## Which of the films with (0001) faces has the wanted work function

This search looks among 10 films with (0001) faces for a work function of 4.850 eV, within 0.040 eV, calculating one candidate at a time with r2SCAN in the unnamed code.

Earlier calculations give the mean nearest-neighbour distance for each candidate, as listed below.

\begin{tabular}{lrrr}
\hline
candidate & crystal structure & film & mean nearest-neighbour distance (Å) \\
\hline
Co3Ir2(0001) & – & 10 Å, Ir at the surface & 2.4518 \\
Cu3Ge(0001) & P6\_3/mmc & 12.5 Å & 2.5585 \\
Hf5Sn6Pb4(0001) & – & 13 Å, Pb at the surface & 2.9453 \\
Mn3Al3Ir2(0001) & – & 8 Å, Al at the surface & 2.4467 \\
HfSn2(0001) & – & 13 Å, Sn at the surface & 2.9560 \\
ThCd3(0001) & P6\_3/mmc & 4.9 Å & 3.0650 \\
Mg2PtSn(0001) & P6\_3/mmc & 16.9 Å & 2.7153 \\
Cu(0001) & hcp & 8.2 Å & 2.5094 \\
TaGeAs(0001) & – & 9 Å, As at the surface & 2.6387 \\
Ti4Al3(0001) & P6\_3/m & 9.0 Å & 2.7212 \\
\hline
\end{tabular}

In earlier results for films with (0001) faces, crystals with a larger mean nearest-neighbour distance mostly show a smaller work function, and the candidates are chosen accordingly.

1. For the first candidate, TaGeAs(0001), the result is 4.493 eV.
2. Cu(0001) follows, as its mean nearest-neighbour distance of 2.5094 Å is smaller and the last result was too low. The result is 4.832 eV.

With the target of 4.850 eV met within the tolerance, this crystal is the one that was looked for.